Aim: a crystal among 13 crystals of three elements with a band gap of 1.4 eV, within 0.1 eV. Method: rSCAN in GPAW, one candidate at a time. For the structures, I used those obtained earlier by relaxation with PBEsol.

I use the known mean atomic mass of each candidate, given in this table:

```
candidate	structure	mean atomic mass (u)
BaZrO3	cubic perovskite	55
ZnBe3O4	Pm	20
Zn2SeS	P3m1	60
AlGa7Pt4	Amm2	108
ScAlN2	R3m	25
Ga2AsP	C2/m	61
LaRhPb3	I4mm	173
SiSnC2	P-4m2	43
Hf2SnO6	P-3m1	64
Si2GeSn	Pmm2	62
Al2AsP	P-4m2	40
TiNiSi2	P4/mmm	41
Lu2BiP	R-3m	147
```

I guide the choice by a trend seen in earlier results for crystals of three elements: those with a higher mean atomic mass mostly have a smaller band gap.

The first candidate is LaRhPb3, which gives 0.0 eV. The value is below the target. I move to Lu2BiP, whose mean atomic mass is lower (147 u), and obtain 0.0 eV. The last value is too low. I continue with AlGa7Pt4, whose mean atomic mass of 108 u is lower, and get 0.0 eV. Since the result falls short of the target, I choose Si2GeSn, with a lower mean atomic mass of 62 u. It yields 0.0 eV. Too low. The next candidate has a lower mean atomic mass: ScAlN2 (25 u). The result is 3.5 eV. Linear estimate from the last two results: the target at a mean atomic mass near 47 u. The closest remaining candidate is SiSnC2, with 43 u, and it yields 1.4 eV. The result is close enough to 1.4 eV, so this crystal is my answer.